Using MACE-MPA-0 in MACE 0.3.16, I vary the biaxial strain in the (001) plane until the density of SrIr2 (cubic Laves) is 13.60 g/cm³ to within 0.02 g/cm³. My runs have to be done at one of -1, 0, +1 and +2 %.

I started at 0 % and got 13.49 g/cm³.

So far the result is too low. I know that stretching a crystal usually lowers its density, so the next setting to try was -1 %. It gave 13.61 g/cm³.

This is within tolerance, so the search ends after two runs.

For exactly 13.60 g/cm³, interpolation between runs gives a setting of about -0.92 %.